**Searching crystals that contain silver for a target minimum optical phonon frequency**

Which of 12 crystals that contain silver has a minimum optical phonon frequency of 77 cm⁻¹, within 2 cm⁻¹? We answer this one candidate at a time. Each calculation uses HSE06 in the unnamed plane-wave code. The volumes per atom below are taken from earlier calculations, one per candidate.

```
candidate,structure,volume per atom (Å³)
AgPt,P4/nmm,16.2
Al2NiAg,Heusler,13.9
ZnAg2SiSe2S2,C2,22.6
Zn2GaAgSe4,I-42m,24.1
Al3NiAg2,P4/mmm,14.8
SrAg2S2,I4_1/amd,24.3
AlAgS2,P3m1,18.4
BaAgSeF,P4/nmm,22.6
AgInTe2,I-42d,34.2
Al7Ag,Cmmm,16.5
LiIn2AgS4,I-4,23.8
NaCdAgSiS4,I-4,23.3
```

Earlier results for crystals that contain silver show a pattern. Those with a larger volume per atom mostly have a lower minimum optical phonon frequency. This guides the choice.

First candidate: LiIn2AgS4, with a minimum optical phonon frequency of 56 cm⁻¹. This is too low. So a crystal with a smaller volume per atom comes next. That is Al7Ag, with a volume per atom of 16.5 Å³. It gives 77 cm⁻¹. This matches the target of 77 cm⁻¹. The crystal sought is found after two runs.